Sought is the pressure at which In (I4/mmm) has a basal-plane Drude plasma energy of 10.644 eV (within 0.050 eV). Calculations with PBE in VASP are used for this. The runs are restricted to 0, 1, 2, 3 and 4 GPa.

The search is started at 0 GPa, where 10.128 eV results.

Too low a value was returned by the first run, made at an extreme setting. This left settings on a single side, of which 2 GPa was taken next. It gave 10.657 eV.

The search ends at 2 GPa, where 10.657 eV is obtained, after two runs.